The pressure at which the density of Nb3Sn (Cu3Au type) reaches 9.139 g/cm³, within 0.020 g/cm³, is sought here by calculations with r2SCAN in GPAW. The settings considered here are restricted to 0, 1.5, 3 and 6 GPa.

The search is begun at 0 GPa, where 8.829 g/cm³ is found. It is known that pressure raises the density. With the current value too low, the calculation was therefore repeated at 1.5 GPa, which yielded 8.908 g/cm³. A linear estimate from the last two runs places the target near 5.9 GPa. The closest setting available is 6 GPa, and it yields 9.132 g/cm³. The target is thus reached within the tolerance, and the search was completed after three runs.